### Screening crystals of three elements for minimum direct gap

Among 11 crystals of three elements, the one sought has a minimum direct gap of 2.932 eV, allowing 0.100 eV. Its minimum direct gap is obtained candidate by candidate with PBE in GPAW. All structures were first relaxed with r2SCAN.

The table lists the candidates with their known mean atomic masses.

| candidate | structure | mean atomic mass (u) |
|---|---|---|
| TlSbO3 | R-3 | 74.8 |
| CaCN2 | R-3m | 20.0 |
| PbBrCl | P4/nmm | 107.5 |
| TaNbO5 | Pmc2_1 | 50.6 |
| ZrGeO4 | I4_1/a | 38.0 |
| BPO4 | P3_121 | 17.6 |
| Ga2HgS4 | Ama2 | 66.9 |
| SnSeS | Imma | 76.6 |
| MgZnS2 | Cm | 38.5 |
| LiAgCl2 | R-3m | 46.4 |
| AlAgO2 | Pna2_1 | 41.7 |

Among crystals of three elements, a higher mean atomic mass has mostly gone with a smaller minimum direct gap in earlier results, and the search uses this to choose.

A first calculation, for ZrGeO4, yields 4.085 eV. Too high a value calls for a higher mean atomic mass. The candidate LiAgCl2, with 46.4 u, is calculated next and gives 2.886 eV. This is the crystal the search was looking for, found after two runs.